The task is to find which of 11 point defects in crystals that contain aluminium has a maximum gap near the Fermi level of 2.45 eV, within 0.10 eV. We shall calculate the maximum gap near the Fermi level with PBEsol in the unnamed code, taking one candidate after another. Before we begin, it helps to look at the distance to the site's neighbours of each candidate, known from earlier calculations.

```
candidate,crystal structure,defect,mean distance to neighbours (Å)
AlHO2,Pa-3,"F-doped, cell of 32 atoms",1.5024
GaAlAs2,R3m,"Ge-doped, cell of 28 atoms",2.5024
YAl2N3,P2_1/m,"C-doped, cell of 24 atoms",2.2532
GaAlN2,P-4m2,"Zn-doped, cell of 32 atoms",1.9995
LuAlGa2O6,R3,"Zn-doped, cell of 40 atoms",2.0552
AlAgSnTe4,I-4,"Zn-doped, cell of 35 atoms",2.6471
RbKAl2F8,Cmmm,"Ge-doped, cell of 24 atoms",1.9687
ZnAlGaSe4,I-4,"Cd-doped, cell of 35 atoms",2.6079
Ti2AlPt2P,R3m,"Au-doped, cell of 24 atoms",2.6149
MgAlInO4,R3m,"Si-doped, cell of 28 atoms",1.7693
AlGaIn2N4,P2_1,"Fe-doped, cell of 32 atoms",1.9845
```

A helpful pattern from earlier results on point defects in crystals that contain aluminium is that a larger distance to the site's neighbours usually comes with a smaller maximum gap near the Fermi level. We follow it when choosing.

First, Cd-doped ZnAlGaSe4: the calculation gives 1.79 eV. Since the value is too low, we look for a smaller distance to the site's neighbours. Ge-doped GaAlAs2 has 2.5024 Å, and its result is 0.72 eV. Against the rule of thumb, Ge-doped GaAlAs2 takes us further from the target. This shows that distance to the site's neighbours is not the only thing that matters, but we continue. Since the value is too low, we look for a smaller distance to the site's neighbours. Zn-doped GaAlN2 has 1.9995 Å, and its result is 2.47 eV. This lies within the tolerance, so we have found our crystal after three runs.